Question: which of 13 crystals that contain silicon has an effective hole mass of 1.80 mₑ, within 0.06 mₑ? The effective hole mass is calculated for one candidate at a time with r2SCAN in the unnamed plane-wave code.

Minimum direct gap of each candidate, from earlier calculations:

```
candidate	minimum direct gap (eV)
MoSiH2O6 (R-3)	1.91
ZnSiO3 (Imm2)	3.26
Si4GeC (P-1)	0.84
Si3GeO8 (C2)	5.62
TiSi3O8 (C2/m)	2.21
Si2SnO6 (C222)	4.00
SiGeSn2O8 (Cmm2)	2.34
HfSiGeSnO8 (Imm2)	2.76
Si2Ge3SnN8 (Pm)	2.79
SiS2 (I-42d)	3.70
Zr2TiSiO8 (Cmm2)	2.60
La2MgSiO6 (R-3)	4.64
GaAuSiSe4 (I-4)	1.58
```

Earlier results for crystals that contain silicon show that a larger minimum direct gap mostly goes with a larger effective hole mass. This guides the choice of the next candidate.

For Si3GeO8, calculated first, the result is 2.40 mₑ. The result is too high. The next candidate is La2MgSiO6, with a smaller minimum direct gap of 4.64 eV. It gives 1.79 mₑ. The target was 1.80 mₑ, and this crystal meets it. Search stopped after two runs.